Worked exercise: using PET-MAD-S 1.6 in UPET, determine the biaxial strain in the (001) plane for which the mean nearest-neighbour distance of NaNbO3 (Cmcm) equals 2.0366 Å to within 0.0030 Å. The settings at which a run can be made are -4.5, -3, -1.5 and 0 %, and none besides.

We begin at 0 % and obtain 2.0748 Å. As the current value is too high and stretching a crystal usually moves its atoms apart, the search moves to -1.5 %. This gives 2.0571 Å. From a linear estimate, about -3.2 % should hit the target. The closest available setting is -3 %, and its result is 2.0424 Å. We moved in the right direction but fell short, and the next run is therefore at -4.5 %. It yields 2.0293 Å. The neighbouring settings -4.5 % and -3 % give results on either side of the target of 2.0366 Å, and neither is within the tolerance. Of the two, -3 % comes closer, with 2.0424 Å. If the result varied linearly between them, the target would be reached at about -3.7 %.